This search concerns 11 films that contain nitrogen, of which one with an electron affinity within 0.1 eV of 2.9 eV is to be found. Each candidate is evaluated separately in GPAW 26.7.0 with PBEsol+D3. All structures were relaxed beforehand with PBEsol, and these geometries were kept for the present calculations.

Values of band gap from earlier calculations are given for all candidates in the following table.

| candidate | crystal structure | film | band gap (eV) |
|---|---|---|---|
| Al5GaN6(10-10) | P31m | 14.1 Å | 3.0 |
| Ge3N4(0001) | P6_3/m | 6.2 Å | 1.2 |
| AlGaInN3(100) | P2_1 | 9.8 Å | 1.4 |
| AlGaPN(11-20) | P3m1 | 7.0 Å | 1.1 |
| GaN(110) | zinc blende | 4.8 Å | 1.3 |
| ZnGeN2(010) | Pna2_1 | 9.6 Å | 1.7 |
| Al4As3N(10-10) | – | 14 Å, N at the surface | 0.9 |
| Ge2SiN4(010) | P2_1/m | 7.6 Å | 1.0 |
| Al2PN(11-20) | P3m1 | 6.9 Å | 1.5 |
| MgZnNF(11-20) | P-6m2 | 5.3 Å | 1.4 |
| AlGaAsN(11-20) | P3m1 | 5.3 Å | 0.5 |

Among films that contain nitrogen, a larger band gap has mostly been found together with a smaller electron affinity in earlier results, and the search is guided accordingly.

Starting with GaN(110), a value of 4.3 eV was obtained.

Since the value was above the target, Al5GaN6(10-10) was tried next, with a larger band gap of 3.0 eV. The result was 2.9 eV.

This is within the tolerance of the target, so this crystal is the one sought, and the search was ended after two runs.